## Finding a set effective electron mass among crystals of four elements

This entry searches 13 crystals of four elements for one with an effective electron mass of 0.79 mₑ, within 0.02 mₑ. Candidates are calculated one by one with PBEsol in CP2K.

The table below gives the band gap of every candidate. These values come from earlier calculations.

```
candidate           band gap (eV)
ZnCdSn2O6 (R3)               0.82
Na2TaNbO6 (Fm-3m)            1.84
HfSiGeN4 (Cc)                1.46
RbScHf2O6 (P4/mmm)           1.57
SiGeSnN4 (Cc)                1.64
Ba3SrTa2O9 (P-3m1)           3.44
ZrHfPb2O6 (P4mm)             2.19
YTaGe2O8 (I-4m2)             3.38
LiGaSiO4 (C2/m)              3.44
Al6SbAs3P2 (P3m1)            0.31
Ge4SnTe2S3 (R3m)             0.30
Al2InSbAs2 (Cm)              0.57
ZrSiGeO6 (P2)                4.44
```

For crystals of four elements, band gap and effective electron mass mostly rise together: a larger band gap, a larger effective electron mass. This guides which candidate comes next.

The search starts with RbScHf2O6. The result is 0.74 mₑ. Too low, so the search moves to a larger band gap. Na2TaNbO6 has 1.84 eV and gives 0.39 mₑ. Na2TaNbO6 goes against the rule of thumb. Its result is further from the target. The band gap alone does not decide. The search continues. With the result too low, ZrSiGeO6 is chosen for its larger band gap of 4.44 eV. It returns 0.80 mₑ. This is the crystal searched for. The search ends.